## Which crystal to pick among crystals that contain indium for a target density

Among 14 crystals that contain indium, the task is to find one with a density of 8.542 g/cm³, within 0.100 g/cm³. Candidates were run with PET-MAD-S 1.6 in UPET 0.3.1, one by one. The candidates are listed below together with their mean atomic mass, which was already available.

| candidate | mean atomic mass (u) |
|---|---|
| In4Ag3 (Amm2) | 112 |
| GaInSb2 (R3m) | 107 |
| ScInN2 (R3m) | 47 |
| InAgAu (half-Heusler) | 140 |
| Ga3InAs4 (P-4m2) | 78 |
| AlIn4As5 (Cm) | 86 |
| GaInBi2 (P-4m2) | 151 |
| LaInRh (P-62m) | 119 |
| In3Cu (P6_3/mmc) | 102 |
| GaIn3SbP3 (Pmm2) | 79 |
| Zr3In2Pb3N2 (P-4m2) | 115 |
| ScGaIn2N4 (I-4) | 50 |
| AlGa2InSb4 (Cm) | 96 |
| AlIn3As3N (P3m1) | 76 |

Earlier data on crystals that contain indium point the way here. Those with a higher mean atomic mass mostly show a higher density.

The search begins with AlIn3As3N, which gives 5.409 g/cm³. The result lies below the target. We therefore moved to a higher mean atomic mass and tried LaInRh (119 u), which gives 8.543 g/cm³. The search is finished: this is the crystal that was sought, found after two runs.